## A screen of films with (100) faces for a chosen electron affinity

Among 10 films with (100) faces, we looked for one with an electron affinity of 3.851 eV, within 0.100 eV. The electron affinity was calculated with PBEsol in CP2K, candidate by candidate. The geometries came from an earlier relaxation with PBE.

The table shows the band gap of the candidates, as found in earlier calculations.

| candidate | crystal structure | film | band gap (eV) |
|---|---|---|---|
| Mg2HF3(100) | – | 9 Å, H at the surface | 4.226 |
| ScAlO3(100) | C2/m | 10.6 Å | 2.832 |
| TeSe(100) | C2 | 16.5 Å | 0.537 |
| ZrHfO4(100) | P2_1 | 10.2 Å | 3.484 |
| TaVO5(100) | Pmn2_1 | 7.5 Å | 1.948 |
| Mg5ZnO6(100) | C2/m | 6.4 Å | 2.891 |
| YNbO4(100) | P2_1 | 5.2 Å | 2.794 |
| NaTaO3(100) | Cmcm | 14.4 Å | 3.741 |
| SiO2(100) | I4_1/amd | 7.1 Å | 4.399 |
| MgCu2O3(100) | Pmmn | 8.1 Å | 0.150 |

For films with (100) faces, earlier data linked band gap and electron affinity. A larger band gap mostly came with a smaller electron affinity. That guided which candidate we tried.

NaTaO3(100) was calculated first. The electron affinity was 3.529 eV.

The result was below the target. We chose ZrHfO4(100), whose band gap was smaller at 3.484 eV. It gave 3.857 eV.

The crystal matched the target. We stopped here.